Which of 12 crystals of space group I4mm that contain tungsten has a maximum zone-centre phonon frequency without LO shift of 171 cm⁻¹, within 30 cm⁻¹? I calculate the maximum zone-centre phonon frequency without LO shift with MACE-MPA-0 in MACE, one candidate at a time.

The table below gives the mean atomic mass of each candidate, which is known in advance.

```
candidate  mean atomic mass (u)
HfWO5                        63
ZrWO5                        51
WMoO5                        51
TiAl2RuW                     77
NbW4Si9Ge                    77
WSiO5                        42
TiWO5                        45
WGeO5                        48
W4Mo3                       146
NbWO5                        51
TaVWSi6                      65
Ta3W4                       183
```

Among crystals of space group I4mm that contain tungsten, a higher mean atomic mass mostly goes with a lower maximum zone-centre phonon frequency without LO shift, as earlier results show. This tells me which candidate to try.

I begin the search with HfWO5 and obtain a maximum zone-centre phonon frequency without LO shift of 924 cm⁻¹. Too high, so the next candidate should have a higher mean atomic mass. I pick W4Mo3, with 146 u, which gives 207 cm⁻¹. The result lies above the target. Next I take Ta3W4, with a higher mean atomic mass of 183 u, and obtain 169 cm⁻¹. This crystal meets the requirement, so no further candidates need to be checked.